Finding the strain along [001] under uniaxial stress that gives Fe3CoB4 (Pm) a chosen volume per atom

For Fe3CoB4 (Pm), the volume per atom should reach 8.03 Å³, within 0.01 Å³. The task is to find the strain along [001] under uniaxial stress at which this happens. Each run is an r2SCAN calculation in VASP 6.6.1. The set of possible settings is -2, -1, 0, +1 and +2 %, and no others can be run.

The first run, at 0 %, gives 7.96 Å³. So far the result is too low. Since stretching a crystal usually gives it more volume, the next setting should be +1 %. The run with +1 % gives 8.00 Å³. Following a straight line through the last two points, the target lies near +1.7 %. The next run is therefore at +2 %. It gives 8.03 Å³. The result matches 8.03 Å³ within the tolerance. So the search stops after three runs.

All runs are collected in the following table. They appear in the order in which they were done.

| strain (%) | volume per atom (Å³) |
|---|---|
| 0 | 7.96 |
| 1 | 8.00 |
| 2 | 8.03 |